## Locating the pressure at which GeSiC2 (C2/m) attains a given lattice parameter a

We seek the pressure at which the lattice parameter a of GeSiC2 (C2/m) equals 9.358 Å to within 0.004 Å. The calculations use PBE as implemented in Quantum ESPRESSO 7.5. Runs are limited to 0, 1.5, 3 and 6 GPa, and no intermediate settings are available.

We begin at 1.5 GPa, which gives 9.338 Å. So far the value is too low. It is known that pressure usually shortens the lattice parameters. The search therefore moves to 0 GPa, which gives 9.358 Å. The target value is thus reached within the tolerance, and the search ends at this point.